## Finding the strain along [100] under uniaxial stress that gives WMo2Si6 (C222) the wanted transverse strain

Problem: at which strain along [100] under uniaxial stress does the transverse strain of WMo2Si6 (C222) reach −0.37 %, to within 0.04 %? We answer this with PET-MAD-S 1.6 calculations in UPET 0.3.1. Keep in mind that calculations are available only at -2, -1, +1 and +2 %, so the answer has to be one of these settings.

The first run, at −2 %, gives 0.37 %. So far the result is too high. Recall that a crystal that is stretched in one direction usually shrinks across it. Following that, we try −1 % next and obtain 0.18 %. Fitting a straight line to the last two results suggests +1.9 %. Rounding to the nearest available setting, we run +2 % and get −0.36 %. This is within the tolerance, so the search stops here.

All runs discussed so far are collected below in the order in which they were made.

| strain (%) | transverse strain (%) |
|---|---|
| −2 | 0.37 |
| −1 | 0.18 |
| 2 | −0.36 |